Which of 9 crystals that contain cadmium has a volume per atom of 28.1 Å³, within 0.7 Å³? The volume per atom is calculated with BLYP in VASP, one candidate at a time.

Each candidate's mean atomic mass is known beforehand and is given here.

```
candidate           mean atomic mass (u)
CdSe (rock salt)                      96
CdS (wurtzite)                        72
CdTe (zinc blende)                   120
CdF2 (fluorite)                       50
CdSe (wurtzite)                       96
CdS (zinc blende)                     72
CdO (wurtzite)                        64
CdSe (zinc blende)                    96
CdO (rock salt)                       64
```

Earlier results for crystals that contain cadmium show that those with a higher mean atomic mass mostly have a larger volume per atom. This trend guides the choice of candidates. For the first candidate, CdO (rock salt), the volume per atom comes out as 14.2 Å³. The result falls short of the target. The next candidate therefore has a higher mean atomic mass: CdSe (wurtzite) (96 u), which gives 31.8 Å³. The result exceeds the target. The next candidate therefore has a lower mean atomic mass: CdS (wurtzite) (72 u), which gives 27.7 Å³. This crystal meets the target of 28.1 Å³ within the tolerance, and the search stops.